Among 12 crystals of space group P6_3mc, one with a maximum zone-centre phonon frequency without LO shift of 2347 cm⁻¹, within 80 cm⁻¹, is sought. Calculations with PBEsol in VASP are run one candidate at a time.

Earlier calculations give the mean nearest-neighbour distance of each candidate. The table lists these values.

| candidate | mean nearest-neighbour distance (Å) |
|---|---|
| LiCuSb | 2.63 |
| CuTeCN | 1.57 |
| AuCSN | 1.51 |
| Hg2SeS | 2.58 |
| MgZnSe2 | 2.47 |
| RbSnAs | 2.95 |
| CuCSN | 1.47 |
| AlInCO | 1.98 |
| VAlC2 | 1.90 |
| KSnSb | 3.11 |
| AgCSN | 1.53 |
| CuCNO | 1.35 |

We choose candidates using a trend in earlier results for crystals of space group P6_3mc. In these, the maximum zone-centre phonon frequency without LO shift is mostly lower when the mean nearest-neighbour distance is larger.

The search begins with AlInCO. Its maximum zone-centre phonon frequency without LO shift is 789 cm⁻¹.

This is too low, so the next candidate has a smaller mean nearest-neighbour distance: CuCNO, with 1.35 Å. It gives 2394 cm⁻¹.

This matches the target of 2347 cm⁻¹. The search stops with this crystal.